The pressure at which LaYMgO4 (I4mm) reaches a target lattice parameter c

At which pressure does the lattice parameter c of LaYMgO4 (I4mm) come to 12.06 Å, within 0.01 Å? I answered this with calculations using r2SCAN in VASP 6.6.1. Only 0, 2, 4 and 6 GPa can be used as settings.

I started at 0 GPa, which gives 12.17 Å. I found the value to be too high. As pressure usually shortens the lattice parameters, the next setting to try was 4 GPa, and it gave 12.09 Å.

A linear estimate from the last two points gives about 5.5 GPa, so I chose the nearest available setting, 6 GPa. This yields 12.06 Å. This is within the tolerance of the target, so I stopped the search here.

I summarize every run from this section in the following table, in the order in which it was made.

| pressure (GPa) | c (Å) |
|---|---|
| 0 | 12.17 |
| 4 | 12.09 |
| 6 | 12.06 |